**A search among crystals that contain chlorine for a chosen mean nearest-neighbour distance**

Using PBE in SIESTA 5.4.2, I calculated the mean nearest-neighbour distance for one candidate at a time, to find which of 8 crystals that contain chlorine reaches 2.785 Å within 0.020 Å.

The known values of mean atomic mass for the candidates are these:

| candidate | mean atomic mass (u) |
|---|---|
| Ba2IClF2 (P4mm) | 79 |
| CaVCl5 (C2/c) | 38 |
| Cs2SrSnCl6 (P4/mmm) | 68 |
| Na2MnCl4 (Pbam) | 35 |
| HfBrCl (P4/nmm) | 98 |
| KClO3 (Pnma) | 25 |
| Li2Cu2AgCl5 (C2/m) | 43 |
| NaCuBrCl (R3m) | 50 |

In earlier results for crystals that contain chlorine, the mean atomic masses and mean nearest-neighbour distances mostly rise together, a higher mean atomic mass going with a larger mean nearest-neighbour distance. I used this when choosing among the candidates. Starting with Li2Cu2AgCl5, I obtained a mean nearest-neighbour distance of 2.378 Å. The result being too low, the next candidate was Cs2SrSnCl6, which has a higher mean atomic mass (68 u). It gave 3.062 Å. Joining the last two results by a straight line suggests a mean atomic mass of about 58 u. I took NaCuBrCl (50 u), the nearest of those left, and obtained 2.710 Å. I regret that the search ended without finding a crystal that meets the requirement. By the rule that guided it and by the results obtained, the mean atomic mass of the wanted crystal should fall between 50 u and 68 u. No untried candidate lies in that interval. Of all the crystals computed, NaCuBrCl came closest, with 2.710 Å.